Locating a desired band gap among crystals that contain potassium

We screened 11 crystals that contain potassium for a band gap of 2.04 eV, within 0.10 eV, by calculating one candidate at a time with PBEsol in SIESTA. All calculations used structures previously relaxed with r2SCAN.

For all candidates, the mean atomic mass was available beforehand and is listed below.

```
candidate          mean atomic mass (u)
K2InBO4 (F-43m)                   33.48
KMnAgCl6 (P312)                   46.07
K3TaNb2O9 (Amm2)                  41.87
K2GaBO4 (F-43m)                   27.84
CsKAl2F8 (P-4m2)                  31.50
K2TaNbO6 (Pmm2)                   44.80
KLaHf2O6 (P4/mmm)                 63.10
KLaNb2O6 (I-42m)                  45.98
K3Ag3As2 (R-3m)                   73.84
KAlGeO4 (P31c)                    28.96
K3TaO8 (I-42m)                    35.52
```

The selection relied on a trend observed earlier for crystals that contain potassium: where the mean atomic mass was higher, the band gap was mostly smaller.

The calculation for KMnAgCl6, the first candidate, yielded 0.60 eV. To raise the result, we selected K2InBO4, whose mean atomic mass of 33.48 u was lower, and obtained 1.98 eV. This value fell within the tolerance, so the crystal was accepted and the search was concluded.